We have 10 single layers and want one whose ionisation energy is 7.08 eV, give or take 0.08 eV. The ionisation energy is calculated with PBE0@PBE in GPAW, one candidate at a time. The crystal structures were relaxed beforehand with r2SCAN+D3(BJ). From previous calculations we know the band gap for every candidate. Here they are:

| candidate | band gap (eV) |
|---|---|
| InS | 3.3 |
| AlHO2 | 6.5 |
| Pd3P2S8 | 3.7 |
| In2Te5 | 2.4 |
| Hf2Se3S | 2.1 |
| BiSb3Te3Se3 | 1.6 |
| GeSn3S8 | 2.7 |
| GeP | 3.1 |
| As2Se3 | 3.3 |
| AlCl3 | 7.9 |

For single layers, past results suggest that a higher ionisation energy usually comes with a larger band gap. We pick candidates with that in mind. We began with GeSn3S8, whose ionisation energy comes out at 7.58 eV. That is too high, so we moved to a crystal with a smaller band gap: BiSb3Te3Se3, at 1.6 eV. It gives 5.70 eV. A straight line through the last two results puts the target at a band gap of about 2.4 eV. Of the candidates left, In2Te5 comes closest, with 2.4 eV, and it gives 5.74 eV. We are stopping the search at this point. Based on what we have computed and on the rule we followed, the wanted band gap lies somewhere between 2.4 eV and 2.7 eV. None of the candidates still untried sits in that interval. For the record, GeSn3S8's value of 7.58 eV was the closest we got.